The search is for one of 16 crystals that contain scandium with a formation energy of -0.88 eV/atom, give or take 0.10 eV/atom. Each candidate is calculated in turn with LDA in VASP 6.6.1.

The volume per atom of every candidate is known from previous calculations. Here they are:

```
candidate	structure	volume per atom (Å³)
ScIrSb	P-62m	18.328
ScTi6V	P-6m2	16.241
ScAg3C	Pm-3m	15.427
ScVC2	R-3m	9.992
Sc4Al2CuAg	P4/mmm	18.121
ScGaCu2O4	P-3m1	11.428
Sc2TaNbO8	P2	11.289
ScHgPd2	Heusler	16.542
ScGa2PO7	Cm	11.407
Sc5InN6	P-3m1	11.145
ScAlGa2O6	R3	9.654
YScAl2N4	I-4m2	10.630
ScCd3C	Pm-3m	18.624
Sc2VN3	P-3m1	9.844
ScAlGa2In2N6	P1	12.597
ScFe2BiO6	R3	10.577
```

Among crystals that contain scandium, a larger volume per atom has mostly gone together with a higher formation energy in earlier results. That helps decide which candidate to try.

The search begins with ScGa2PO7, giving -2.76 eV/atom. That is too low, so the next pick has a larger volume per atom: ScTi6V, at 16.241 Å³. It gives 0.10 eV/atom. A linear estimate from the last two results points to a volume per atom near 14.585 Å³. Of those still untested, ScAg3C is closest at 15.427 Å³, and it comes out at 0.55 eV/atom. Contrary to the rule of thumb, ScAg3C takes us further from the target. The volume per atom is clearly not the whole story, but the search continues. Next is ScGaCu2O4, whose volume per atom of 11.428 Å³ is smaller. Its result is -2.13 eV/atom. The last two results, joined by a straight line, reach the target at a volume per atom of about 13.293 Å³. Among the remaining crystals, ScAlGa2In2N6 is nearest with 12.597 Å³, giving -0.92 eV/atom. That matches the target of -0.88 eV/atom, so this crystal is the one the search was after.